We want to find, among 11 gallium-doped crystals, a crystal with a substitution energy of 1.206 eV, allowing 0.070 eV either way. The substitution energy is calculated for one candidate after another with PET-MAD-S 1.6 in UPET. Here is the change in volume per atom for each candidate, as found in earlier calculations.

```
candidate  crystal structure                                                                defect  change in volume (%)
LaPt3Si                 P4mm                                            Ga-doped, cell of 30 atoms                  0.45
TiSiC2                P6_3mc                                            Ga-doped, cell of 32 atoms                  0.95
ZnCdTeSe                  Cm                                            Ga-doped, cell of 24 atoms                  0.93
PdPtSi2               Pmn2_1                                            Ga-doped, cell of 32 atoms                  0.32
SiC                     R-3m                                            Ga-doped, cell of 28 atoms                  1.44
WMoSi3Ge                P4mm                                            Ga-doped, cell of 24 atoms                  0.70
In                    I4/mmm                                            Ga-doped, cell of 32 atoms                 -0.84
CaAl9CoAu              P-6m2                                            Ga-doped, cell of 24 atoms                 -0.13
SiGe                   P-3m1  Ga-doped, −1.2% biaxial strain in the (0001) plane, cell of 32 atoms                  0.30
Ta6SnPb                 Pm-3                                            Ga-doped, cell of 32 atoms                 -1.31
Al3Pt2                 P-3m1                                            Ga-doped, cell of 45 atoms                  0.10
```

Among gallium-doped crystals, earlier results show that the substitution energy is mostly higher when the change in volume per atom is larger. This guides our choice of candidate.

Starting with Ga-doped Ta6SnPb, we get a substitution energy of -1.415 eV.

The result is below the target. Following the rule of thumb, we move to a larger change in volume per atom and choose Ga-doped SiC (1.44 %), which gives 1.243 eV.

This crystal matches the target closely enough, and the search is complete.